Which of these 8 crystals of space group P2_1/c that contain selenium has a minimum direct gap of 1.3 eV, to within 0.1 eV? We work through them one at a time with r2SCAN in VASP.

From earlier calculations we already know the mean nearest-neighbour distance of every candidate. Here they are:

| candidate | mean nearest-neighbour distance (Å) |
|---|---|
| SiPb2Se4 | 2.4594 |
| RbBSe3 | 2.3539 |
| PbSe2O5 | 1.8003 |
| HfSe2 | 2.6571 |
| GeSe2O6 | 1.7400 |
| LuScAl2Se6 | 2.4968 |
| NaHSeO4 | 1.5549 |
| ZrSe2 | 2.6707 |

Among crystals of space group P2_1/c that contain selenium, a larger mean nearest-neighbour distance mostly goes with a smaller minimum direct gap, according to earlier results. This tells us where to look first. First up is ZrSe2, with a result of 1.0 eV. Since we fell short, we look for a smaller mean nearest-neighbour distance. HfSe2, at 2.6571 Å, gives 1.3 eV. That is close enough to 1.3 eV, and this crystal is the one we were after.